Finding the biaxial strain in the (001) plane that gives SiGe (P2_1/m) a set strain normal to the plane

The strain normal to the plane of SiGe (P2_1/m) depends on the biaxial strain in the (001) plane. We look for the setting that gives 1.0 %, within 0.2 %. Each run uses GFN1-xTB in tblite. The runs exist for -2.4, -1.2, +1.2 and +2.4 %, and for no other settings.

We begin with +1.2 %. This gives −0.8 %. Here a crystal that is stretched in a plane usually gets thinner across it. Our result is too low, so −1.2 % is the sensible next step. It yields 0.9 %. This meets the target of 1.0 %. The search ends.